Goal: a volume per atom of 23.1 Å³ for Al4SbAs2P (Pm), within 0.1 Å³, by choosing the biaxial strain in the (001) plane. Method: PBEsol, run in VASP. Runs are available only at -3, -2, -1 and 0 %.

The first run, at 0 %, gives 23.8 Å³.

So far the value is too high. We know that stretching a crystal usually gives it more volume. The search therefore moves to -2 %. The result is 23.1 Å³.

The target was 23.1 Å³. This result lies within the tolerance, so we stop after two runs.